Finding the biaxial strain in the (010) plane that gives Zr2Br5Cl3 (P1) the wanted mean nearest-neighbour distance

Using PBE+D3(BJ) in VASP, I search for the biaxial strain in the (010) plane at which the mean nearest-neighbour distance of Zr2Br5Cl3 (P1) equals 2.4846 Å, within 0.0005 Å. For this question, I am limited to -2.4, -1.2, 0, +1.2 and +2.4 %.

A run at 0 % comes first, and it yields 2.4900 Å. My result is too high at this point. Since stretching a crystal usually moves its atoms apart, the next setting should be -2.4 %. It gives 2.4847 Å. This result lies within the tolerance of the target value, so no further run is needed.